**Which pressure gives Al2GaB3N6 (Amm2) the lattice parameter b we want?**

Here the task is to tune the pressure until the lattice parameter b of Al2GaB3N6 (Amm2) is 2.8867 Å, within 0.0005 Å. The runs are done with PBE+D3(BJ) in VASP. Keep in mind that runs exist for 0, 1, 2, 3 and 4 GPa only.

We start at 0 GPa and get 2.8955 Å. At this point the result is too high, and pressure usually shortens the lattice parameters. The search therefore continues with 1 GPa, which yields 2.8927 Å. The linear estimate from the last two runs is about 3.1 GPa. Of the available settings, 3 GPa is nearest. It gives 2.8876 Å. That moved toward the target, but not far enough. The next run is further on, at 4 GPa, and gives 2.8853 Å. The target of 2.8867 Å sits between the results for 3 GPa and 4 GPa, but no setting lies between these two, and neither result is within the tolerance. The closest is 3 GPa, with 2.8876 Å. A straight line through both results hits the target at about 3.4 GPa.